I searched 9 crystals that contain fluorine for a formation energy of -1.00 eV/atom, allowing 0.09 eV/atom either way, calculating one candidate at a time with rev-vdW-DF2 in VASP 6.6.1. For reference, this table shows the volume per atom of each candidate from earlier calculations.

```
candidate           volume per atom (Å³)
Ga2PF (R3m)                        18.34
MnOF (Pnma)                        11.36
SnPbAsF (Amm2)                     24.47
SrSnF4 (P4/nmm)                    15.92
Co2OF2 (C2/m)                      14.25
ScNbF8 (Amm2)                      12.05
ScInH2F2 (R3m)                     15.68
CrMoN3F3 (Cm)                      14.60
Li2MgZnF6 (P4/mmm)                 12.28
```

For crystals that contain fluorine, the earlier data suggest a pattern: the volume per atom and the formation energy mostly rise together. So when I needed a higher formation energy, I looked at candidates with a larger volume per atom. The first candidate was Co2OF2. Its formation energy came out as -1.11 eV/atom. The result was below the target, so the next run was CrMoN3F3, with its larger volume per atom of 14.60 Å³. It gave -1.04 eV/atom. This crystal is the one I was looking for, so the search ends here.